Which of the crystals of space group P6_3mc that contain nitrogen has the wanted mean nearest-neighbour distance

Among 10 crystals of space group P6_3mc that contain nitrogen, we looked for one with a mean nearest-neighbour distance of 1.816 Å, allowing 0.030 Å, and evaluated the candidates one by one with PBEsol in the unnamed code. The candidates and their known mean atomic mass are as follows.

| candidate | mean atomic mass (u) |
|---|---|
| Al2GaN3 | 27.62 |
| ScAl2N3 | 23.49 |
| H4NF | 6.17 |
| CuSiSN | 34.42 |
| WMo3N4 | 65.96 |
| CuCSN | 30.41 |
| CuSeCN | 42.13 |
| Al2InN3 | 35.13 |
| MoN | 54.98 |
| AlGaInN3 | 42.26 |

The choice is guided by earlier results for crystals of space group P6_3mc that contain nitrogen, in which a higher mean atomic mass mostly came with a larger mean nearest-neighbour distance.

A first calculation for CuCSN yields a mean nearest-neighbour distance of 1.468 Å. Since the result is too low, we chose MoN, whose mean atomic mass is higher at 54.98 u, and obtained 2.133 Å. The last two results, taken on a straight line, call for a mean atomic mass near 43.27 u, and the best match remaining, AlGaInN3 with 42.26 u, gives 1.945 Å. Joining the last two results by a straight line suggests a mean atomic mass of roughly 33.53 u. The closest remaining candidate is CuSiSN, at 34.42 u, which yields 1.758 Å. A linear estimate from the last two results points to a mean atomic mass of about 36.85 u. Among those left, Al2InN3 (35.13 u) is closest, with a result of 1.924 Å. Taken together, the results so far and the rule guiding the search place the wanted crystal at a mean atomic mass between 34.42 u and 35.13 u, but none of the remaining untried candidates falls in that range. The closest result was that of CuSiSN, at 1.758 Å, so the search ends here after five runs without a match.